The target is a band gap of 0.35 eV for GeSnSe4 (single layer), with a tolerance of 0.01 eV. The setting varied is the biaxial strain in its plane. Each run uses PBE in VASP. Calculations are available only at 0, +0.8, +1.6 and +3.2 %.

The first run is at 0 %. It gives 0.27 eV.

A value that is too low came from the first run. That run used a setting at the end of the range. The remaining candidates all lie on one side. +0.8 % comes next. The result is 0.31 eV.

By a straight line through the last two results, the target lies at about +1.60 %. Of the available settings, +1.6 % is nearest. It yields 0.34 eV.

This is within the tolerance. The search ends here.

For reference, the following table gives every run in the order in which it was made.

| strain (%) | band gap (eV) |
|---|---|
| 0 | 0.27 |
| 0.8 | 0.31 |
| 1.6 | 0.34 |